Tuning the minimum direct gap of Tl2ICl (Amm2) through the strain along [100] under uniaxial stress

The aim of this part of the work was to locate the strain along [100] under uniaxial stress for which the minimum direct gap of Tl2ICl (Amm2) equals 1.60 eV within a tolerance of 0.01 eV. The calculations were carried out with PBEsol in the unnamed code. Since runs are possible only at -4.5, -3, -1.5 and 0 %, the answer is restricted to these values.

Starting at -1.5 %, we obtain 1.63 eV. The result lies above the target. Because one run alone does not indicate the direction of change, we carried out a second calculation at -3 %, which yields 1.66 eV. From a linear estimate through the previous two runs, the target should lie at about 0.0 %. The closest setting that can be used is 0 %, and it gives 1.60 eV. The result is thus within the tolerance, and the search concluded after three runs in total.

The table below lists all of the runs described above in the order in which they were performed.

```
strain (%)  minimum direct gap (eV)
-1.5                           1.63
-3                             1.66
0                              1.60
```